### Finding the biaxial strain in the (100) plane that gives HfTa3NbC5 (I4mm) a chosen mean nearest-neighbour distance

Let's find the biaxial strain in the (100) plane at which the mean nearest-neighbour distance of HfTa3NbC5 (I4mm) hits 2.2092 Å, within 0.0020 Å. We use SevenNet 0.13.0 with SevenNet-l3i5 for each run. The settings we can run are -1.5, -0.75, 0, +0.75 and +1.5 %, and those are the only ones available to us.

A first run at +0.75 % gives 2.2444 Å. Here the physics tells us where to go: stretching a crystal usually moves its atoms apart. Our value is too high, so we step to 0 % and get 2.2335 Å. Putting a straight line through the last two results puts the target at roughly −1.67 %. The closest setting is −1.5 %, and there we get 2.2090 Å. This result is close enough to the target of 2.2092 Å, which ends the search.